## Looking through crystals that contain tantalum for a target minimum direct gap

Which of 12 crystals that contain tantalum has a minimum direct gap of 3.714 eV, within 0.050 eV? We calculate the minimum direct gap with PBEsol in SIESTA 5.4.2, one candidate at a time. Before these calculations, the structures had been relaxed with another method, HSE06.

The table below lists the mean atomic mass of each candidate, which is already known.

| candidate | structure | mean atomic mass (u) |
|---|---|---|
| LiTaO3 | R3c | 47 |
| Ba2LaTaO6 | R-3 | 69 |
| LaTaO4 | Cmc2_1 | 64 |
| Ta2O5 | C2/m | 63 |
| ScTaPb2O6 | P2_1/c | 74 |
| Ba2LaTaO6 | C2/m | 69 |
| Ba2TaAsO6 | Fm-3m | 63 |
| Ba2TaBiO6 | R-3 | 76 |
| Ba2TaAlO6 | Fm-3m | 58 |
| ScTaPb2O6 | Fm-3m | 74 |
| Li3TaO4 | I-43m | 33 |
| Ba2ScTaO6 | Fm-3m | 60 |

The choice of candidate is guided by earlier results for crystals that contain tantalum, in which a higher mean atomic mass mostly came with a smaller minimum direct gap.

1. First, we calculate Ba2LaTaO6 (C2/m). The result is 3.653 eV.
2. Since the result is below the target, we look for a lower mean atomic mass. LaTaO4, at 64 u, gives 3.525 eV.
3. For LaTaO4, the value moved away from the target, contrary to the rule of thumb. This shows that the mean atomic mass does not decide everything, and we continue. Since the result is below the target, we look for a lower mean atomic mass. Ba2ScTaO6, at 60 u, gives 2.998 eV.
4. The result for Ba2ScTaO6 went the wrong way, despite the rule of thumb. The mean atomic mass alone does not settle the question, so we keep searching. Since the result is below the target, we look for a lower mean atomic mass. LiTaO3, at 47 u, gives 3.722 eV.

The result for LiTaO3 is 3.722 eV, which meets the target. This ends the search.